The workflow varies the pressure for Ni3Ge (Cu3Au type). It stops when the calculated mean nearest-neighbour distance is within 0.002 Å of 2.456 Å. All runs use r2SCAN in the unnamed code. Calculations are restricted to the settings 0, 4, 8 and 12 GPa.

Run one uses 4 GPa. It yields 2.483 Å. The value so far is too high. Since pressure usually brings the atoms closer together, the next setting is taken from the side this points to. That setting is 8 GPa. It gives 2.470 Å. The linear estimate through the two latest points is 12.3 GPa. Rounded to an available setting, this is 12 GPa. The calculation there gives 2.457 Å. The result matches the target of 2.456 Å within the tolerance. No further runs are needed.

Each run of the workflow has one row in the table below. The rows keep the order of the runs.

```
pressure (GPa),mean nearest-neighbour distance (Å)
4,2.483
8,2.470
12,2.457
```